## A search over pressure for a given bulk modulus in SnTe (rock salt)

The question is at which pressure the bulk modulus of SnTe (rock salt) reaches 47 GPa, to within 1 GPa. We answer it by calculation with PBEsol in VASP. We should keep in mind that runs can only be made at the following settings: 0, 1.5, 3 and 6 GPa.

We begin at 1.5 GPa and obtain 54 GPa. That is too high, and from one run we cannot tell which way to go. So we try 6 GPa as well, which gives 73 GPa. A linear estimate from the last two runs puts the target at roughly -0.2 GPa. The nearest setting is 0 GPa, which gives 48 GPa. With this the target of 47 GPa is reached within the tolerance, and the search ends after three runs.